We look for the pressure at which the lattice parameter a of AlGa3Sb2N2 (Cm) reaches 11.841 Å within 0.006 Å, and answer this with PBEsol calculations in VASP 6.6.1. Calculations are possible at 0, 1.5, 3 and 4.5 GPa and at no intermediate or further settings.

The search begins at 0 GPa, where the result is 11.773 Å. A first result below the target at the outermost setting leaves only one direction open. The search therefore turns to 3 GPa and finds 11.859 Å.

The runs at 0 GPa and 3 GPa enclose the target. A run at 1.5 GPa, between them, yields 11.827 Å. Since 1.5 GPa and 3 GPa are adjacent settings whose results lie on either side of 11.841 Å, and neither lies within the tolerance, the search stops here. It reports 1.5 GPa as the closest, with 11.827 Å, and estimates from a straight line that the target corresponds to about 2.2 GPa.